# Finding the biaxial strain in the (0001) plane at which CrCuAsI (R3m) reaches a target density of states near the Fermi level

Calculations with PBE in CP2K are used to find the biaxial strain in the (0001) plane at which the density of states near the Fermi level of CrCuAsI (R3m) equals 0.293 states/eV per atom within 0.005 states/eV per atom. The available settings are 0, +1, +2 and +3 %. No other setting can be run.

First, 0 %: the run gives 0.182 states/eV per atom. Since the first run already used an end setting and fell short, the remaining candidates all lie on one side of it. Of these, +1 % was tried next and gave 0.218 states/eV per atom.

A linear estimate puts the target at roughly +3.1 %, so the next run is at +3 %, the closest setting. It gives 0.290 states/eV per atom. Since the result is within the tolerance, the search ends.